The aim is to determine the strain along [001] under uniaxial stress for which PbTe (rock salt) attains a transverse strain of -0.123 %, within a tolerance of 0.010 %. The calculations are carried out in GPAW with r2SCAN. Calculations are available only at the following settings: -2.4, -1.2, +1.2 and +2.4 %.

The search begins at -1.2 %, where the result is 0.054 %. So far the result is too high. It is known that a crystal that is stretched in one direction usually shrinks across it. The search therefore moves to +1.2 %, which yields -0.056 %.

Linear estimation from the two latest results suggests a setting of about +2.7 %. The nearest one available, +2.4 %, returns -0.117 %. This is close enough to the target of -0.123 % to satisfy the tolerance. The search therefore ends, having required three runs.